Using the unnamed code at the PBEsol level, we searched for the pressure giving CoIrRu (P3m1) a volume per atom of 12.297 Å³, within 0.020 Å³. We can carry out calculations at 0, 3, 6 and 12 GPa, and at no other settings.

Starting at 0 GPa, we obtain 12.747 Å³. Pressure lowers the volume per atom, as is well established. With the value too high, the search moves to 6 GPa and obtains 12.511 Å³. From the last two runs, a linear estimate gives roughly 11.4 GPa. The run at 12 GPa, the closest available, yields 12.298 Å³. This is close enough to 12.297 Å³, and the search ends after three runs.